The aim is to find the biaxial strain in the (001) plane at which CdSn5O6 (Pmm2) has a volume per atom of 17.39 Å³, to within 0.03 Å³. The runs use PBE+D3(BJ) in VASP. Only a fixed set of settings can be run here: -1, -0.5, 0, +0.5 and +1 %.

The first run, at -0.5 %, gives 16.98 Å³. We are too low at the moment. Since stretching a crystal usually gives it more volume, +0.5 % is the sensible next step. It comes out at 17.24 Å³. A straight line through the last two runs reaches the target at about +1.08 %. The nearest available setting is +1 %, which gives 17.38 Å³. This meets the target, and we stop.